# Determination of the number of layers yielding a specified band gap for BN (P-6m2)

The question is at which number of layers the band gap of BN (P-6m2) comes to 4.24 eV, within 0.02 eV. It was answered by calculations with PBEsol using GPAW 26.7.0. The geometries were taken from an earlier relaxation with rev-vdW-DF2. Results can be obtained at 1, 2, 3 and 4 layers, and at no other settings.

A first run was made at 3 layers and gave 4.32 eV. The result exceeds the target. Since one run cannot indicate the direction, a further run was made at 4 layers, which yielded 4.25 eV. This result is within the tolerance, so the search was concluded.